Which of these 15 crystals that contain nitrogen reaches a band gap of 1.145 eV, within 0.100 eV? Candidates are calculated singly with rev-vdW-DF2 in CP2K. All crystal structures had first been relaxed with PBE. Each candidate's mean atomic mass is available from the start:

```
candidate  structure  mean atomic mass (u)
ScTaN2F2       P-4m2                  48.7
HfVCN            R3m                  63.9
Y2Sc2InN5     I4/mmm                  45.3
Ti2Mo2CN          Pm                  52.3
Sc2InN3         Immm                  41.1
W5N6        P6_3/mcm                  91.2
ScBN2           P3m1                  20.9
AlGa2BN4          Cm                  29.2
ZnSnN2        Pca2_1                  53.0
Hf4CN3          Cmmm                  96.0
SiGe5N8           Pm                  35.9
ZrNbCN        P4/mmm                  52.5
ScGaN2        Pna2_1                  35.7
Al3GaAs3N         Cm                  48.7
ZnSnN2        Pna2_1                  53.0
```

Guide: in earlier results for crystals that contain nitrogen, the band gap is mostly smaller where the mean atomic mass is higher.

The search begins with Hf4CN3, giving 0.000 eV. Since the value is too low, HfVCN follows, its mean atomic mass being lower at 63.9 u. It yields 0.000 eV. The result is below the target, so we move to a lower mean atomic mass and take Y2Sc2InN5, at 45.3 u. Result: 0.311 eV. To bring the value up, we choose a lower mean atomic mass. AlGa2BN4 has 29.2 u and gives 2.643 eV. By a straight line through the last two points, the target needs a mean atomic mass near 39.5 u. Sc2InN3, with 41.1 u, is closest among the rest and yields 1.124 eV. This is the crystal sought, found after five runs.